Goal for Hf2SiSnO8 (I-4m2): find the strain along [110] under uniaxial stress that gives a uniaxial stress of -1.6 GPa, to within 0.3 GPa. Runs are done in the unnamed code at the PBE level. Runs can be done only at -2.4, -1.2, +1.2 and +2.4 %.

At +2.4 % the result is 3.1 GPa. So far the value is too high. Known from physics: more stretching needs more tensile stress. Next run uses -1.2 % and gives -1.5 GPa. Close enough to -1.6 GPa. Stopped after two runs.